## Matching a wanted band gap within crystals that contain tellurium

The goal is a crystal with a band gap of 0.229 eV. A deviation of up to 0.040 eV is accepted. There are 8 crystals that contain tellurium to choose from. We calculate them one by one with PW91 in GPAW 26.7.0. These calculations start from structures relaxed beforehand with r2SCAN. Each candidate is listed below with its known mean atomic mass.

| candidate | structure | mean atomic mass (u) |
|---|---|---|
| ZnCdHgTe3 | Cm | 127 |
| Mg3ZnCd4Te5Se3 | Pm | 91 |
| Cd5HgTe6 | C2/m | 127 |
| Ge2Sn2Te3Se | Cm | 106 |
| Hg2PbTe2Se | Imm2 | 157 |
| Hg4TeSeS2 | Cm | 134 |
| GeSn2Te2Se | P3m1 | 107 |
| CaMg2CdTe4 | Cm | 89 |

For crystals that contain tellurium, a higher mean atomic mass mostly goes with a smaller band gap. The search uses this trend to pick candidates.

GeSn2Te2Se is calculated first. It gives 0.376 eV.

This is too high. So a crystal with a higher mean atomic mass is next: ZnCdHgTe3, with a mean atomic mass of 127 u. It gives 0.256 eV.

The crystal matches the target within the tolerance. The search ends.